We search 10 crystals that contain indium for one with a mean nearest-neighbour distance of 1.94 Å to within 0.04 Å, running SevenNet-0 calculations in SevenNet one candidate at a time. The candidates and their mean atomic mass, which is known in advance, are as follows.

| candidate | structure | mean atomic mass (u) |
|---|---|---|
| AlInCd3O6 | R3m | 52.28 |
| InBi | rock salt | 161.90 |
| AlGa3In2As6 | P3m1 | 76.28 |
| InAgSi2O6 | I-42m | 37.49 |
| InNiCuSb | P2_1 | 89.70 |
| AlInO3 | I4/mcm | 37.96 |
| Ga3InAs4 | Amm2 | 77.96 |
| AlIn3Bi2P2 | P1 | 106.42 |
| In3Au | P6_3/mmc | 135.36 |
| In5AsP2N2 | I-4m2 | 73.90 |

Earlier results give us a hint for crystals that contain indium. Those whose mean atomic mass is higher mostly have a mean nearest-neighbour distance that is larger, so we pick candidates with that in mind.

The first candidate is InNiCuSb, with a mean nearest-neighbour distance of 2.60 Å. That is too high, so the next candidate should have a lower mean atomic mass: InAgSi2O6, with 37.49 u. It gives 1.93 Å. This is close enough, so the search ends with this crystal after two runs.